# Searching crystals of space group R-3m that contain chlorine for a target volume per atom

Among 9 crystals of space group R-3m that contain chlorine, we seek one whose volume per atom is 13.879 Å³, to within 0.900 Å³. Runs in the unnamed code with r2SCAN give the volume per atom candidate by candidate. The table gives the known mean atomic mass of each candidate.

```
candidate	mean atomic mass (u)
Cs2BrCl	95
Cd2SbCl	96
LaTaP2Cl2	75
LiCuCl2	35
Li5NCl2	15
K4PCl	37
Cd2AsCl	84
Cs4HfGeCl12	67
SrNiCl6	45
```

Earlier results for crystals of space group R-3m that contain chlorine show a trend: the mean atomic masses and volumes per atom mostly rise together. This trend steers the choice of the next candidate. For Cs4HfGeCl12, the first candidate, the calculation gives 31.374 Å³. Since the value is too high, we choose Li5NCl2, whose mean atomic mass is lower at 15 u. Its result is 13.526 Å³. This crystal is the one the search looks for, and the search ends after two runs.